**Picking out a crystal of wanted band gap from crystals of space group P3m1**

Which of 11 crystals of space group P3m1 has a band gap of 0.252 eV, within 0.050 eV? We calculate the band gap one candidate at a time with LDA in GPAW. Structural relaxation was done separately, with r2SCAN.

The table below lists the mean atomic mass of each candidate, which is already known.

| candidate | mean atomic mass (u) |
|---|---|
| GaCuSeO | 57.1 |
| SiPb7 | 184.8 |
| HfSi3C4 | 38.8 |
| TiSi5C6 | 21.7 |
| AlBN2 | 16.5 |
| Al5InP6 | 36.3 |
| ZrMoN2 | 53.8 |
| CdZnS2 | 60.5 |
| MgPb2Se2S | 104.8 |
| Hg6TeSeS4 | 128.2 |
| Hg4Te2SeS | 146.1 |

Earlier results for crystals of space group P3m1 show that those with a higher mean atomic mass mostly have a smaller band gap. This guides the choice of candidates.

The first candidate is SiPb7, with a band gap of 0.000 eV. With the result too low, we turn to Hg4Te2SeS, which has a lower mean atomic mass (146.1 u). Result: 0.000 eV. Too low. Moving to a lower mean atomic mass, we try Hg6TeSeS4 (128.2 u) and get 0.000 eV. The value lies below the target. Next is MgPb2Se2S, whose mean atomic mass of 104.8 u is lower, and it gives 0.247 eV. With this result, the crystal that was looked for is found after four runs.